### Looking through crystals that contain antimony for a target density of states near the Fermi level

You wanted to know which of the 9 crystals that contain antimony has a density of states near the Fermi level of 1.46 states/eV per atom, within 0.05 states/eV per atom. Since the density of states near the Fermi level has to be calculated for one candidate at a time, I ran them one after another with PBEsol in PySCF 2.15.1. Before these calculations, the structures were relaxed with PBE. For every candidate the mean atomic mass was already available, as the table below shows.

| candidate | structure | mean atomic mass (u) |
|---|---|---|
| BaSb2 | C2/m | 127 |
| Al3SbAs2P2 | Fmm2 | 52 |
| WMoSb2 | P-6m2 | 131 |
| GaInSbP | P3m1 | 84 |
| SmSbTe | P4/nmm | 133 |
| PrSbTe | P4/nmm | 130 |
| GaInSbAs | P3m1 | 95 |
| B2SbP3 | P3m1 | 39 |
| FeSbAsS | P4/nmm | 71 |

Earlier results for crystals that contain antimony show that those with a higher mean atomic mass mostly have a higher density of states near the Fermi level, and I used this to guide the choice. I started with WMoSb2, whose density of states near the Fermi level came out at 0.52 states/eV per atom. That is too low, so next I took a crystal with a higher mean atomic mass: SmSbTe, whose mean atomic mass is 133 u. It gave 1.49 states/eV per atom. This is therefore the crystal the search was meant to find, reached after two runs.